The volume per atom at which the band gap of BeTe (zinc blende) reaches 2.00 eV, within 0.01 eV, is sought by calculations with RPBE+D4 in VASP. No settings other than 19.979, 20.404, 21.051, 21.254, 21.48, 21.679, 21.91, 22.34 and 22.529 Å³ were considered in the runs.

At 19.979 Å³, the first run yields 1.75 eV.

The first run was made at the extreme setting and gave a value that is too low, so only settings on one side remain. The next run, at 21.051 Å³, gives 1.91 eV.

Linear estimation from the last two results gives about 21.65 Å³. At 21.679 Å³, the nearest setting available, 1.99 eV is obtained.

The target is thus met within the tolerance after three runs.